The question is at which biaxial strain in the (010) plane the band gap of KLaPdO3 (C2/m) reaches 0.41 eV, within 0.01 eV. I answered it with PBE calculations in Quantum ESPRESSO 7.5. We can run the calculations at -1.6, -0.8, 0, +0.8 and +1.6 % and at no other setting.

Starting at 0 %, the result is 0.35 eV. That is too low, and one run does not show which way to go, so the second run is at -0.8 %. It gives 0.32 eV. A linear estimate from the last two points puts the target near +1.60 %. The closest setting that can be run is +1.6 %, and it gives 0.41 eV. With this result inside the tolerance, the search is complete after three runs.